### Solving for biaxial strain in the (010) plane: the in-plane stress of WMo3Se8 (Pmm2)

For WMo3Se8 (Pmm2), we search for the biaxial strain in the (010) plane at which the in-plane stress equals -1.629 GPa within 0.300 GPa. All runs use rev-vdW-DF2 in VASP. The set of possible settings consists of -1.5, -0.75, +0.75 and +1.5 % and nothing in between.

The search begins at +0.75 %, which gives 1.568 GPa.

The current result is too high. We use the fact that more stretching needs more tensile stress and choose -0.75 % as the next setting. This run gives -1.663 GPa. This meets the target: at -0.75 %, the value is -1.663 GPa, close enough to -1.629 GPa after two runs.